# Finding the biaxial strain in the (001) plane that gives ScAl3 (Cu3Au type) a chosen strain normal to the plane

For ScAl3 (Cu3Au type), I searched for the biaxial strain in the (001) plane that gives a strain normal to the plane of 0.670 % within 0.070 %, using calculations with PBE in SIESTA. I could only run the calculations at -1.5, -0.75, +0.75 and +1.5 %.

I started at +1.5 % and got -0.703 %.

Because a crystal that is stretched in a plane usually gets thinner across it, and my value was too low, I tried +0.75 % next and obtained -0.349 %.

Using the last two runs for a linear estimate, I expected the target at roughly -1.41 %. At -1.5 %, the closest setting I had, the result was 0.666 %.

The result is within the tolerance, which ended the search after three runs.